We search for the strain along [0001] under uniaxial stress that brings the minimum direct gap of Si2Ge (P3m1) to 0.867 eV within 0.020 eV, using PBEsol in GPAW. Runs are available at -3, -2, -1 and 0 % and at no other setting.

The first run, at 0 %, gives 1.138 eV. The opening run at the edge of the range returns a value above the target. That leaves settings on one side only, and −1 % comes next, with a result of 1.018 eV. The linear estimate from the last two runs points to about −2.3 %, so we run at −2 %, the closest available setting. It yields 0.858 eV. This is within the tolerance, so the search ends.

All runs described so far appear below, listed in the order of execution.

```
strain (%)  minimum direct gap (eV)
0                             1.138
−1                            1.018
−2                            0.858
```